Finding the pressure that gives ZrTiS4 (P-3m1) a wanted volume per atom

This entry determines, by r2SCAN+D3(BJ) calculations in the unnamed plane-wave code, the pressure at which ZrTiS4 (P-3m1) attains a volume per atom of 20.66 Å³ within 0.05 Å³. Only the settings 0, 0.5, 1, 1.5 and 2 GPa are open to calculation.

At 2 GPa the result is 19.93 Å³.

With the value too low at this point, I use the fact that pressure lowers the volume per atom. Accordingly I run 1 GPa next, which gives 20.37 Å³.

A straight line through the last two runs reaches the target at about 0.34 GPa. The nearest setting available is 0.5 GPa, which gives 20.63 Å³.

The result falls inside the tolerance, and I stop the search at this point.